Finding a chosen heat capacity at 300 K among crystals of the CsCl type

Target: a heat capacity at 300 K of 23.84 J/(K·mol of atoms), within 0.20 J/(K·mol of atoms), for one of 14 crystals of the CsCl type. Calculations are done one at a time with PET-OMAD-S in UPET.

The mean atomic mass, already known, is listed for each candidate:

```
candidate  mean atomic mass (u)
CsBr                      106.4
LiMg                       15.6
InNi                       86.8
ZrOs                      140.7
BeRh                       56.0
LuZn                      120.2
ZnAu                      131.2
YIn                       101.9
ZnRh                       84.1
ScCu                       54.3
AlCo                       43.0
YAg                        98.4
InPd                      110.6
BePd                       57.7
```

Choice of candidate uses a trend from earlier results: among crystals of the CsCl type, those with a higher mean atomic mass mostly have a higher heat capacity at 300 K.

1. Run 1 is BePd. Result: 21.70 J/(K·mol of atoms).
2. The result lies below the target. The next candidate therefore has a higher mean atomic mass: YIn, at 101.9 u, which gives 24.96 J/(K·mol of atoms).
3. A straight line through the last two results puts the target at a mean atomic mass of about 86.7 u. Nearest among those left is InNi (86.8 u), which gives 25.26 J/(K·mol of atoms).
4. The rule of thumb fails for InNi: its result lies further off. The mean atomic mass is only a rough guide. To bring the value down, ZnRh is chosen (mean atomic mass 84.1 u, lower). Result: 23.99 J/(K·mol of atoms).

Match found. The search ends with this crystal.